We search 14 crystals of space group P1 for one with a band gap of 1.3 eV, within 0.1 eV. Each candidate is calculated in turn with LDA in CP2K 2026.2. From earlier calculations, the candidates have the following formation energies.

```
candidate       formation energy (eV/atom)
ScInSiSnO7                           -2.57
ScTiInSiO7                           -3.05
Al3Ga5Te2Se2S4                       -0.58
AlGa3TeSeS2                          -0.55
GeSeS                                -0.31
Si2Se3S                              -0.45
Ga2In4Sb3AsP2                        -0.17
Mo3Se2S4                             -0.97
Na2ZnSnO4                            -1.82
Si3Ge5SnPb                            0.08
Si5C7                                 0.73
InAgTeSe                             -0.25
Si3GeN4O2                            -1.70
Ge2SnTe2Se                           -0.15
```

Among crystals of space group P1, a higher formation energy has in earlier results mostly gone with a smaller band gap, and we use this to pick the next candidate.

Our first choice is ScTiInSiO7, with a result of 3.4 eV. The result is above the target. Next is Si3GeN4O2, with a higher formation energy of -1.70 eV/atom, which gives 4.9 eV. The result for Si3GeN4O2 moved away from the target, against the rule of thumb. So the formation energy is not all that counts. We continue the search. We need a lower value, so we choose Si5C7 with its higher formation energy of 0.73 eV/atom. It gives 0.9 eV. A straight line through the last two points reaches the target at a formation energy near 0.49 eV/atom. The best match left is Si3Ge5SnPb, with a formation energy of 0.08 eV/atom, which gives 0.4 eV. This goes against the rule of thumb, since Si3Ge5SnPb moved away from the target. The formation energy is clearly not the only factor, and the search goes on. Since the value is too low, we move to Al3Ga5Te2Se2S4, which has a lower formation energy (-0.58 eV/atom). The result is 1.3 eV. This crystal meets the target of 1.3 eV, so the search stops after five runs.